Finding the pressure that gives Ga2Au (antifluorite) the wanted density

Target for Ga2Au (antifluorite): a density of 10.7 g/cm³, within 0.1 g/cm³. I change the pressure and calculate each setting with PBE+D3 in CP2K 2026.2. I can only run the calculations at 0, 2.5, 5 and 10 GPa.

Starting at 0 GPa, I get 9.8 g/cm³. The current value is too low, and pressure raises the density. That points me to 2.5 GPa, which came out at 10.1 g/cm³.

Right direction, not far enough. Next is 5 GPa, further on, which gives 10.3 g/cm³. A straight line through the last two runs reaches the target at about 10.0 GPa. The nearest setting available is 10 GPa, which gives 10.7 g/cm³. This is within tolerance, so the search ends after four runs.

Below is each run I described above, listed in the order of running.

| pressure (GPa) | density (g/cm³) |
|---|---|
| 0 | 9.8 |
| 2.5 | 10.1 |
| 5 | 10.3 |
| 10 | 10.7 |